Tuning the volume per atom of CsInO2 (P6_3/mmc) through the pressure

Our task concerns CsInO2 (P6_3/mmc). We look for the pressure at which its volume per atom is 16.18 Å³, within 0.10 Å³. The calculations use PBE and run in SIESTA 5.4.2. Keep in mind that only a few settings are available. They are 0, 4, 8 and 16 GPa.

First we try 0 GPa. We obtain 17.65 Å³.

The current value is too high. Here the physics helps, since pressure lowers the volume per atom. The next setting is therefore 4 GPa. It gives 16.87 Å³.

From the last two runs, a linear estimate gives about 7.5 GPa. The nearest available setting is 8 GPa. It yields 16.25 Å³.

This is within the tolerance. So the search stops here.